For Na3Sb (P6_3/mmc), the pressure is sought at which the density equals 3.297 g/cm³ to within 0.030 g/cm³. The calculations employ PBE+D3(BJ) and were run in SIESTA. Calculations can be carried out only at the following settings: 0, 2, 4, 6 and 8 GPa.

The initial run was made at 0 GPa and produced 2.824 g/cm³.

Because pressure raises the density, a value that is too low indicates which side of the range to pursue. The run at 4 GPa was chosen on that basis and yields 3.240 g/cm³.

The last step went in the right direction but not far enough, so the next run was made further on, at 6 GPa. It gave 3.400 g/cm³.

No setting was found. The settings 4 GPa and 6 GPa are neighbours, and their results enclose the target of 3.297 g/cm³, but each lies outside the tolerance. The result of 4 GPa, 3.240 g/cm³, is the closer one. By linear interpolation, the target corresponds to approximately 4.7 GPa.